## Worked example: which pressure yields the wanted mean nearest-neighbour distance for Cd (hcp)

The task is to find the pressure that brings the mean nearest-neighbour distance of Cd (hcp) to 2.9245 Å, within 0.0030 Å. Each run is a calculation with PBEsol in VASP 6.6.1. Only the settings 0, 2, 4 and 8 GPa are available for the calculations.

The first run is at 2 GPa. It gives 2.9431 Å.

We have a value that is too high. It is known that pressure usually brings the atoms closer together. That points the search toward 8 GPa. With 8 GPa we obtain 2.8972 Å.

The linear estimate is 4.4 GPa. Of the available settings, 4 GPa is nearest. It yields 2.9244 Å.

That is close enough to 2.9245 Å. No further run is needed.